# Determination of the biaxial strain in the (0001) plane required for a target density in Ti3Co3Si2Ge (P-6)

Calculations at the PBE level with VASP were used to find the biaxial strain in the (0001) plane for which the density of Ti3Co3Si2Ge (P-6) equals 6.270 g/cm³ to within 0.010 g/cm³. Only the settings -2, -1, 0, +1 and +2 % could be sampled in the calculations.

The search was started at +2 %, where 6.180 g/cm³ was found. The value obtained so far was too low. Since stretching a crystal usually lowers its density, the search moved to +1 %, which gave 6.218 g/cm³. A linear estimate from the previous two runs suggests -0.4 %. Accordingly, 0 % was chosen as the nearest available setting, yielding 6.269 g/cm³. Agreement within the tolerance was thereby reached after three runs, and the search was ended.

The following table collects every run described in this section, in the sequence in which it was carried out.

\begin{tabular}{lr}
\hline
strain (\%) & density (g/cm³) \\
\hline
2 & 6.180 \\
1 & 6.218 \\
0 & 6.269 \\
\hline
\end{tabular}